I looked for the biaxial strain in the (010) plane at which Ca3AsN (Pnma) has a volume per atom of 21.17 Å³, allowing 0.02 Å³ either way, using PBEsol in Quantum ESPRESSO. The calculations can only be carried out at 0, +0.5, +1 and +1.5 %, so the answer is limited to these settings.

The starting point was 0 %, where the result was 20.85 Å³.

It is known that stretching a crystal usually gives it more volume. As the value was too low, the next run used +1 %, and the result was 21.17 Å³.

As this is within the tolerance, no further runs were needed. The search took two runs in total.